**Selecting from films with (10-10) faces that contain oxygen by work function**

The aim is to find, among 10 films with (10-10) faces that contain oxygen, a crystal whose work function is within 0.1 eV of 5.4 eV. Each candidate is calculated in turn with r2SCAN in the unnamed plane-wave code. Earlier calculations give the following values of mean nearest-neighbour distance for the candidates.

```
candidate          crystal structure                     film  mean nearest-neighbour distance (Å)
NaCr2Ag3O4(10-10)                  –  10 Å, Na at the surface                                2.035
ZrO(10-10)                     P-62m                    7.6 Å                                2.184
CoPdO2(10-10)                   R-3m                    5.8 Å                                1.858
Ti2O(10-10)                CdI2 type                    7.7 Å                                2.061
Cr2CuAg3O4(10-10)                  –  10 Å, Cu at the surface                                2.013
Ti3S2O(10-10)                      –    8 Å, O at the surface                                2.291
Ta2NbO6(10-10)                 P-3m1                    9.4 Å                                1.984
GaCuO2(10-10)                   R-3m                    4.3 Å                                1.831
Mn2ZnO6(10-10)                 P-31m                   12.4 Å                                1.770
AlAgO2(10-10)                   R-3m                    6.7 Å                                1.900
```

Since earlier results for films with (10-10) faces that contain oxygen show that a larger mean nearest-neighbour distance mostly goes with a smaller work function, the choice follows this trend.

The search begins with NaCr2Ag3O4(10-10), with a work function of 3.1 eV. Too low. The next candidate has a smaller mean nearest-neighbour distance: Mn2ZnO6(10-10), at 1.770 Å, gives 7.5 eV. A linear estimate from the last two results places the target at a mean nearest-neighbour distance of about 1.896 Å. The closest remaining candidate is AlAgO2(10-10), at 1.900 Å, which gives 5.4 eV. This is the crystal sought, and the search ends.